### Search over biaxial strain in the (100) plane for a target volume per atom in Ga3AsP2O12 (C2)

The aim is to determine the biaxial strain in the (100) plane for which Ga3AsP2O12 (C2) attains a volume per atom of 13.14 Å³, within a tolerance of 0.02 Å³. The calculations are carried out in VASP with PBEsol. Calculations are available only at the following settings: -0.8, 0, +0.8 and +1.6 %.

The initial setting is +1.6 %, and the corresponding result is 13.53 Å³. So far the result is too high. It is known that stretching a crystal usually gives it more volume. The search therefore moves to 0 %, which yields 13.26 Å³. The straight line defined by the last two runs meets the target at approximately −0.71 %. The next run is therefore made at −0.8 %, the nearest available setting, giving 13.14 Å³. The deviation from the target is within the tolerance, and the search stops here.